The aim is to find the strain along [100] under uniaxial stress at which the mean nearest-neighbour distance of Zr2VRu3Si3 (Amm2) reaches 2.523 Å, within 0.001 Å. This is determined with PET-OMat-S calculations in UPET 0.3.1. Runs are available at -4.5, -3, -1.5 and 0 % and at no intermediate or further settings.

The first run, at 0 %, gives 2.527 Å. It is known that stretching a crystal usually moves its atoms apart. With the current value too high, this points to -3 % as the next setting. The run gave 2.521 Å. A linear estimate from the last two results gives about -2.0 %. The closest setting that can be used is -1.5 %, and it gives 2.523 Å. This is sufficiently close to the target of 2.523 Å, so the search ends after three runs.